For BiSbSe3 (single layer), the biaxial strain in its plane that gives a band gap of 0.582 eV, within 0.020 eV, is sought with PBEsol calculations in FLEUR. Runs can be made at 0, +1, +2 and +4 % and at no other settings.

Starting at +2 % gives 0.441 eV.

One run cannot tell which way raises the value. A run at 0 % gives 0.623 eV.

The target lies between the results at 0 % and +2 %, so +1 % is next. It gives 0.535 eV.

Neither 0 % nor +1 % gives a result within tolerance of the target, 0.582 eV, although the target lies between their results. The nearer one is 0 % (0.623 eV). By a straight line between the two, the target would be reached at about +0.5 %.